We want to know at which pressure the density of Hf2SnPbO6 (P4/mmm) reaches 9.66 g/cm³, within 0.02 g/cm³. We answer this with PBEsol calculations in VASP. Runs are available at 0, 3, 6 and 9 GPa and at no other settings.

At 3 GPa, the starting point, the calculation yields 9.53 g/cm³. The value obtained so far is too low. Since pressure raises the density, the next run uses 6 GPa, which gives 9.67 g/cm³. That is within the tolerance, and the search stops here, after two runs in total.